### Locating a target effective electron mass among crystals that contain selenium

The aim was to find which of 10 crystals that contain selenium has an effective electron mass of 0.064 mₑ to within 0.010 mₑ. Candidates were calculated one after another with SIESTA at the PBE level. The minimum direct gap of each candidate, as known from earlier calculations, is listed in the following table.

```
candidate      structure  minimum direct gap (eV)
TaCu3Se4           P-43m                     2.05
Cs5AgSe3           P-62m                     1.17
Zn3CdSe2S2          P3m1                     1.41
Mg2ZnSe2S          I-4m2                     2.12
Na3CaLuSe4         P-43m                     2.60
CdSe         zinc blende                     0.60
K2Na3Ag3Se4           Cm                     1.02
Zn3Cd5Se8             Cm                     0.68
Zn2SeS                Cm                     1.72
Mg3Zn2CdSe6         P3m1                     1.30
```

For crystals that contain selenium, earlier results indicate that the effective electron mass is mostly larger when the minimum direct gap is larger. This relation was applied in selecting the candidates.

1. The search was started with TaCu3Se4, giving 1.020 mₑ.
2. This result is too high, so a crystal with a smaller minimum direct gap was chosen next: CdSe, whose minimum direct gap is 0.60 eV. It gave 0.059 mₑ.

Agreement within the tolerance was thereby obtained, and the search among the crystals was ended after two runs.